**Biaxial strain in the (001) plane as a control on the band gap of Cs2Sn2Br3Cl3 (Pmm2)**

We ask at which biaxial strain in the (001) plane the band gap of Cs2Sn2Br3Cl3 (Pmm2) reaches 0.97 eV, within 0.03 eV, and answer with MS2 calculations in VASP. Before these calculations, we relax the crystal structures with r2SCAN. Runs are available at -2.4, -1.2, 0, +1.2 and +2.4 % and at no other setting, so the answer must be one of these.

We begin at +2.4 %, which gives 1.15 eV. Our first choice is the setting at one end of the range, and the result is too high. Only one side is left to search. We continue with +1.2 %, which gives 1.06 eV.

We fit a straight line to the last two runs and read off about 0.0 %. The run at 0 %, nearest to that, gives 0.99 eV. That value lies close enough to the target, 0.97 eV, and we stop after three runs.